We calculate the elastic constant C11 of 11 crystals with the fcc structure one by one with PET-OMAD-S in UPET until one reaches 312 GPa within 10 GPa.

For each candidate, the mean nearest-neighbour distance is already known from earlier calculations:

| candidate | mean nearest-neighbour distance (Å) |
|---|---|
| Tc | 2.7104 |
| Au | 2.8827 |
| K | 4.6489 |
| Mn | 2.4475 |
| Zn | 2.7195 |
| Ba | 4.3602 |
| Sr | 4.1889 |
| Sc | 3.2179 |
| Re | 2.7438 |
| Pt | 2.7681 |
| Ti | 2.8671 |

The search relies on earlier results for crystals with the fcc structure, in which a larger mean nearest-neighbour distance mostly comes with a lower elastic constant C11.

1. First we calculate Au and obtain 177 GPa.
2. We are below the target and move to a smaller mean nearest-neighbour distance: Mn, at 2.4475 Å, yields 319 GPa.

The result identifies this crystal as the one sought, which completes the search.